The task is to find, among 10 crystals of space group I4/mmm, a crystal whose mean nearest-neighbour distance is 2.6986 Å within 0.0300 Å. We use PBEsol in Quantum ESPRESSO and calculate one candidate after the other.

For every candidate, the mean atomic mass is known in advance. Here are the values:

\begin{tabular}{lr}
\hline
candidate & mean atomic mass (u) \\
\hline
Sc3AlN4 & 27.23 \\
Cr4FeRu3N2 & 59.51 \\
Al4Co & 33.37 \\
Ta2V & 137.61 \\
Ag5Cl4F & 70.01 \\
Al4Cu & 34.29 \\
Ti3CN2 & 30.60 \\
MgN2 & 17.44 \\
Sr3Ga2S6 & 54.06 \\
CsMn2P2 & 60.95 \\
\hline
\end{tabular}

For crystals of space group I4/mmm, a higher mean atomic mass mostly goes with a larger mean nearest-neighbour distance, according to earlier results. This helps us decide which candidate to try.

We start with Sc3AlN4. Its mean nearest-neighbour distance is 2.1463 Å. Too low. Next is Ag5Cl4F, whose mean atomic mass is higher, at 70.01 u. Its result is 2.5103 Å. That is too low, so the next candidate should have a higher mean atomic mass: Ta2V, with 137.61 u. It gives 2.7125 Å. That meets the target of 2.6986 Å within the tolerance, so this is the crystal we wanted.